### Finding the biaxial strain in the (001) plane at which ZnP2O6 (Cc) reaches a target minimum direct gap

Which biaxial strain in the (001) plane gives ZnP2O6 (Cc) a minimum direct gap of 4.87 eV? We accept results within 0.01 eV. The calculations use GPAW with PBE. The crystal structures were relaxed beforehand with PBEsol. The choice is limited to -1, 0, +1 and +2 %. A run at a setting in between is not possible.

At 0 %, the first run gives 4.93 eV. The result is too high, and one run cannot tell us which way to move. At +1 % we get 4.89 eV. The step helped, but too little. A run further on, at +2 %, gives 4.84 eV. There is no setting between +1 % and +2 %. The target, 4.87 eV, falls between their results, but neither is close enough. The best we can do is +1 %, which gives 4.89 eV. If the value changed linearly between the two, it would reach the target at about +1.4 %.

The runs are summed up in the table that follows. They appear in the order in which they were made.

| strain (%) | minimum direct gap (eV) |
|---|---|
| 0 | 4.93 |
| 1 | 4.89 |
| 2 | 4.84 |